W (bcc): finding the biaxial strain in the plane normal to [111] that gives a chosen shortest interatomic distance

At what biaxial strain in the plane normal to [111] does the shortest interatomic distance of W (bcc) reach 2.705 Å, within 0.001 Å? Calculations with PBEsol in the unnamed code answer this question. Calculations can be run only at the settings -1.25, -0.83, -0.42 and 0 %.

Starting at 0 %, we obtain 2.732 Å. At this stage the value is too high. Because stretching a crystal usually moves its atoms apart, the search moves to -0.42 %. The result is 2.723 Å. The last two runs define a straight line. It meets the target at roughly -1.26 %, so the next run is at -1.25 %. The value is 2.705 Å. With this result the target is met within the tolerance. In total the search took three runs.